## Which of the crystals that contain sulfur has the required maximum zone-centre phonon frequency without LO shift

The problem is to find which of 11 crystals that contain sulfur has a maximum zone-centre phonon frequency without LO shift of 197.5 cm⁻¹, within 30.0 cm⁻¹. The maximum zone-centre phonon frequency without LO shift is calculated with SevenNet-0 in SevenNet, for one candidate at a time.

The mean nearest-neighbour distance of each candidate is known from earlier calculations and is listed in the following table.

| candidate | structure | mean nearest-neighbour distance (Å) |
|---|---|---|
| Mg2SeSO8 | Amm2 | 1.6510 |
| BaTiSO2 | Pm | 2.1582 |
| Ca2MgSO6 | Fm-3m | 1.9267 |
| ZnBe3SO3 | Pm | 1.7235 |
| HgPbSeS | Pmm2 | 2.7047 |
| SnPb4Se3S2 | R-3m | 3.0292 |
| Zr2Pb3S7 | I4/mmm | 2.6311 |
| LuAgSO | I-4m2 | 2.4545 |
| ScAgS2 | P3m1 | 2.5327 |
| Sr2ZrSnS6 | P-3m1 | 2.6698 |
| CdSnS2 | P4/mmm | 2.8332 |

Since earlier results for crystals that contain sulfur show that a larger mean nearest-neighbour distance mostly accompanies a lower maximum zone-centre phonon frequency without LO shift, we let the mean nearest-neighbour distance guide the choice.

1. The first calculation, for Ca2MgSO6, yields a maximum zone-centre phonon frequency without LO shift of 969.1 cm⁻¹.
2. The result exceeds the target. We therefore turn to SnPb4Se3S2, whose mean nearest-neighbour distance is larger at 3.0292 Å, and obtain 196.6 cm⁻¹.

The value is within the tolerance of the target, and this crystal is the one sought.